The question was which of 15 films with (11-20) faces had an ionisation energy of 2.115 eV, within 0.100 eV. We calculated the ionisation energy one candidate at a time, with r2SCAN+D3(BJ) in GPAW 26.7.0. The geometries came from an earlier relaxation with PBEsol.

Earlier work had computed the band gap for all candidates. The values follow.

| candidate | crystal structure | film | band gap (eV) |
|---|---|---|---|
| AlGa2As3(11-20) | P3m1 | 10.1 Å | 1.04 |
| Cd2AsCl(11-20) | P3m1 | 4.4 Å | 2.11 |
| Al2GaAs2P(11-20) | P3m1 | 4.0 Å | 2.21 |
| AlInP2(11-20) | R3m | 8.0 Å | 1.73 |
| ZnHgSeS(11-20) | P3m1 | 8.0 Å | 1.68 |
| In2AsP(11-20) | P3m1 | 8.4 Å | 1.66 |
| BeSiP2(11-20) | R3m | 10.8 Å | 0.36 |
| AlP(11-20) | wurtzite | 9.7 Å | 2.23 |
| GaAlP2(11-20) | R3m | 7.7 Å | 1.61 |
| Li3N(11-20) | P6/mmm | 12.6 Å | 1.01 |
| SiGeSn2(11-20) | R3m | 4.3 Å, H-capped | 2.02 |
| CsBrF6(11-20) | R-3 | 4.0 Å | 3.93 |
| Ga3As2P(11-20) | P3m1 | 3.9 Å | 1.97 |
| SrSi2(11-20) | R-3m | 5.8 Å | 0.19 |
| GaInAsN(11-20) | P3m1 | 3.6 Å | 1.66 |

The choice followed earlier results for films with (11-20) faces. In these, the ionisation energy was mostly higher where the band gap was larger.

First came AlInP2(11-20). Its ionisation energy was 5.790 eV. This was too high. We picked SrSi2(11-20), with a smaller band gap of 0.19 eV. The result was 2.086 eV. That was within the tolerance, so this crystal was the one sought. No more crystals were tried.